Using MACE-MPA-0 in MACE 0.3.16, we search for the biaxial strain in the (001) plane at which the mean nearest-neighbour distance of NbWMo3 (Fmm2) comes to 2.722 Å, allowing a deviation of 0.001 Å. We can run the calculation only at -1, 0, +1 and +2 %.

The first run, at -1 %, gives 2.727 Å. With the first run at the outermost setting and its value too high, all remaining settings lie on a single side. The calculation therefore continues with 0 %, which yields 2.724 Å. From a linear estimate through the last two points, the target lies at about +0.7 %. At +1 %, the closest available setting, the calculation gives 2.722 Å. The value falls within the tolerance, which concludes the search.

The following table lists every run described above, in the order in which it was made.

| strain (%) | mean nearest-neighbour distance (Å) |
|---|---|
| -1 | 2.727 |
| 0 | 2.724 |
| 1 | 2.722 |